### Biaxial strain in the (001) plane as a means of setting the volume per atom of NaNbO3 (Cmcm)

This study identifies, by calculation, the biaxial strain in the (001) plane required for the volume per atom of NaNbO3 (Cmcm) to equal 10.96 Å³ within 0.04 Å³. All runs use PBEsol as implemented in VASP. Runs are available exclusively at -4.5, -3, -1.5 and 0 %, and no intermediate settings were examined.

At -3 %, the first run returns 11.24 Å³. The present value is too high. Because stretching a crystal usually gives it more volume, the appropriate next setting is -4.5 %, and this yields 10.98 Å³. This value meets the target within the tolerance, and no further calculations are required.